This section determines the biaxial strain in the (0001) plane at which HfTiCd2O6 (R3) has a band gap of 2.403 eV, within 0.020 eV, using PBEsol in Quantum ESPRESSO. Only the following settings are available for the runs: -1, 0, +1 and +2 %.

A first run at +1 % results in 2.337 eV. This is below the target, and one run does not show which way to go, so a second run is made at -1 %. It gives 2.535 eV. From a linear estimate through the last two runs, the target lies at about +0.3 %. The closest setting, 0 %, gives 2.443 eV. The search ends without a match. Between 0 % and +1 %, which are neighbours among the available settings, the target of 2.403 eV is bracketed, yet both results miss the tolerance. The nearer one belongs to 0 % (2.443 eV), and linear interpolation puts the target at about +0.4 %.